# Matching a wanted maximum zone-centre phonon frequency without LO shift among crystals of space group P-6m2

The task: find among 9 crystals of space group P-6m2 one whose maximum zone-centre phonon frequency without LO shift is 637 cm⁻¹, within 20 cm⁻¹. I worked through the candidates one at a time with PBEsol in VASP.

For each candidate, the bulk modulus is known from earlier calculations. Here are the values.

```
candidate  bulk modulus (GPa)
Nb2AsP                    187
Cu3Ag3Sn2                 111
Ti6ZnSn                   123
RbSrCO3F                   49
Ca3Te2Se                   43
BaCdPt                     52
InAu2Sb                    96
Lu2GaInO6                 174
Cs3BrCl2                   14
```

Earlier results for crystals of space group P-6m2 show that those with a higher bulk modulus mostly have a higher maximum zone-centre phonon frequency without LO shift, and I used this to guide my choice.

I began with InAu2Sb and got 163 cm⁻¹. That is too low, so next comes a crystal with a higher bulk modulus: Lu2GaInO6, with 174 GPa. It gives 686 cm⁻¹. That is too high, so next comes a crystal with a lower bulk modulus: Ti6ZnSn, with 123 GPa. It gives 281 cm⁻¹. The window I ended up with runs from 123 GPa to 174 GPa. That is where the bulk modulus of the crystal I wanted ought to fall, given the rule I followed and the numbers from three runs. But none of the candidates I had yet to try has a bulk modulus inside it. The closest was Lu2GaInO6, at 686 cm⁻¹.